# Finding the biaxial strain in the (0001) plane at which In4SnC2 (R3m) reaches a target mean nearest-neighbour distance

Which biaxial strain in the (0001) plane gives In4SnC2 (R3m) a mean nearest-neighbour distance of 2.534 Å, within 0.002 Å? Runs with rev-vdW-DF2 in VASP 6.6.1 are carried out until this is settled. Only the settings 0, +1.5, +3 and +4.5 % can be used in the calculations.

We begin at +3 % and obtain 2.529 Å. It is known that stretching a crystal usually moves its atoms apart. With the present value too low, the search therefore continues with +4.5 %, and the result is 2.535 Å. The result falls within the tolerance, and the search stops after two runs. Exactly 2.534 Å would be expected at about +4.25 %, by interpolation between the runs.